## Selecting from crystals that contain lead by bulk modulus

Which of 13 crystals that contain lead has a bulk modulus of 81.51 GPa? A deviation of up to 4.00 GPa is accepted. The bulk modulus is computed with SevenNet-l3i5 in SevenNet, for one crystal after another. For each candidate, the formation energy is already known from earlier calculations. The table shows these values.

```
candidate,structure,formation energy (eV/atom)
ZnPb5Se2S4,C2/m,-0.5053
TaPb2BiS6,C2/m,-0.5601
Zn3PbS4,Pm-3m,-0.3665
Li4Cd2SnPb,R-3m,-0.3058
ZrNbPb2O6,R3m,-2.1609
La2HfPbO6,R-3,-2.9439
La2TiPbO6,R-3,-2.8080
Ti2SnPbO6,R-3,-2.1411
Sn3PbSeS3,Immm,-0.4425
Ca3La3Pb2,R-3m,-0.3888
La2ZrPbO6,R-3,-2.8702
BaZr2PbO6,Amm2,-2.8216
CdPbSeS,R3m,-0.5196
```

In earlier results for crystals that contain lead, the formation energy and the bulk modulus mostly move in opposite directions. Candidates with a higher formation energy are therefore expected to have a lower bulk modulus. This guides the choice. The search begins with Ca3La3Pb2, which gives a bulk modulus of 31.64 GPa. The result lies below the target. The search moves to a lower formation energy. The next candidate is Ti2SnPbO6, with -2.1411 eV/atom. It yields 78.75 GPa. Its result matches the target of 81.51 GPa within the tolerance. This crystal is the one sought.